Searching crystals that contain cobalt for a target formation energy

This section looks for a crystal among 14 crystals that contain cobalt whose formation energy is −0.3023 eV/atom, within 0.0400 eV/atom. Candidates are calculated one after another with PBEsol in VASP.

Listed below is the mean nearest-neighbour distance of the candidates, as found in earlier calculations.

```
candidate,mean nearest-neighbour distance (Å)
CoNi2Cu6Pt3 (Pmm2),2.54
ZnCoPt2O4 (P2/m),1.92
FeCo2Ni4Cu (Pmm2),2.44
FeCoPd (P3m1),2.48
LaMnCoSi2 (I-4m2),2.46
FeCo3Ni4B4 (Amm2),2.09
Al2Co3Ru3 (P-6m2),2.56
Al4Co2NiIr (P4/mmm),2.48
AlFe2Co4Ge (P4/nmm),2.43
CoNi (NiAs type),2.45
CoAgRu (I4mm),2.50
TiCoCuO4 (Imma),1.94
Zr6ZnCo (Pm-3),2.72
Al6Co2Ni (P-31m),2.44
```

Guided by earlier results for crystals that contain cobalt, the search assumes that a larger mean nearest-neighbour distance mostly means a higher formation energy.

For FeCoPd, the first candidate, the result is 0.0992 eV/atom.

Too high. The search turns to AlFe2Co4Ge, whose mean nearest-neighbour distance of 2.43 Å is smaller, and finds −0.2841 eV/atom.

This crystal is the one that was looked for, found after two runs.